The search seeks, among 10 crystals of space group I4/mmm, one with a maximum zone-centre phonon frequency without LO shift of 558 cm⁻¹ to within 20 cm⁻¹, calculating each candidate in turn with rVV10 in the unnamed code.

The volume per atom of each candidate, known from earlier calculations, is listed below.

```
candidate  volume per atom (Å³)
ZnPb2Br6                 29.093
Ti2Se2C                  19.814
Ti2CS2                   17.940
Au5HI4                   31.874
Au5HBr4                  27.463
Au5HCl4                  24.345
Tl4BiSb3                 31.506
Ti2CO2                   12.865
Ta5Te2                   21.944
Ti2Te2C                  23.033
```

The choice is guided by earlier results for crystals of space group I4/mmm, in which the maximum zone-centre phonon frequency without LO shift is mostly lower where the volume per atom is larger.

1. Calculation begins with Au5HBr4, whose maximum zone-centre phonon frequency without LO shift is 153 cm⁻¹.
2. Too low, so the search turns to a smaller volume per atom, choosing Ti2Se2C (19.814 Å³), which gives 512 cm⁻¹.
3. From the last two results, a linear estimate gives a volume per atom of about 18.834 Å³. The closest candidate left is Ti2CS2 (17.940 Å³), which gives 545 cm⁻¹.

This crystal is therefore the one sought, and the search ends.